Which biaxial strain in the (11-20) plane gives HfNi2Sb (P6_3/mmc) the volume per atom we want

The question is at which biaxial strain in the (11-20) plane the volume per atom of HfNi2Sb (P6_3/mmc) reaches 15.94 Å³, within 0.04 Å³. I answered it with PBE calculations in VASP 6.6.1. The settings available to me are -1.5, 0, +1.5 and +3 %, and nothing in between.

The first run, at −1.5 %, gives 15.66 Å³. The current value is too low. The relevant fact here is that stretching a crystal usually gives it more volume. Following it, the next setting is 0 %. That run gives 15.91 Å³. That is close enough to the target of 15.94 Å³, and I stopped there.